The aim of this part of the work was to locate the biaxial strain in the (010) plane for which the volume per atom of Mg3AsP (Pmm2) equals 22.3 Å³ within a tolerance of 0.1 Å³. The calculations were carried out with SevenNet-l3i5 in SevenNet 0.13.0. Since runs are possible only at -3, -1.5, 0, +1.5 and +3 %, the answer is restricted to these values.

We began at −1.5 %, where the calculation yields 22.7 Å³.

It is known that stretching a crystal usually gives it more volume. As the current result was too high, this pointed to −3 % as the next setting, and the run there gave 22.3 Å³. This value lies within the tolerance, so the search was complete after two runs.